At which biaxial strain in the (001) plane does the density of HfTi2TaO8 (Pmmm) come to 6.873 g/cm³, within a tolerance of 0.009 g/cm³? This is established through calculations with CHGNet 0.3.0 using the chgnet package. The set of permitted settings comprises -1, -0.5, 0, +0.5 and +1 % and nothing beyond these.

The search begins at −0.5 %, where the result is 6.984 g/cm³. It is known that stretching a crystal usually lowers its density. As the value at this stage is too high, the search proceeds to +0.5 %, which gives 6.890 g/cm³.

The last run approached the target but did not reach it. Continuing in the same direction, a calculation at +1 % returns 6.844 g/cm³. The target of 6.873 g/cm³ is bracketed by the results for +0.5 % and +1 %, which are neighbours among the available settings, and neither is within the tolerance. The setting +0.5 % comes nearest, with 6.890 g/cm³, and a straight-line interpolation suggests that the target corresponds to about +0.68 %.